**A search over crystals of space group P4/mmm that contain palladium for a target mean nearest-neighbour distance**

Here is the question. Which of these 12 crystals of space group P4/mmm that contain palladium has a mean nearest-neighbour distance of 2.54 Å, within 0.02 Å? We calculate the mean nearest-neighbour distance one candidate at a time, with PBE in SIESTA. For each candidate, the mean atomic mass is already known. Here it is:

```
candidate  mean atomic mass (u)
MnFePd2                   80.91
PdPt                     150.75
CdPd5As                  102.78
NiPd                      82.56
BaPdO2                    68.94
Mg2AgPd                   65.72
NiPdSi4                   46.24
MnNi6Pd                   64.19
Fe3Pd2Pt                  95.91
ZnPd                      85.90
CoPdSi2                   55.38
MnFeNi5Pd                 63.83
```

Earlier results give us a hint for crystals of space group P4/mmm that contain palladium. Those with a higher mean atomic mass mostly have a larger mean nearest-neighbour distance as well. We let this guide the choice. The search begins with MnFePd2. Its mean nearest-neighbour distance is 2.70 Å. That is too high. So we want a crystal whose mean atomic mass is lower. We take CoPdSi2, with a mean atomic mass of 55.38 u. It gives 2.49 Å. Draw a straight line through the last two results. It puts the target at a mean atomic mass of about 61.46 u. Of the crystals left, MnFeNi5Pd comes nearest, at 63.83 u. It gives 2.54 Å. That result falls inside the tolerance. The search ends here with this crystal, after three runs.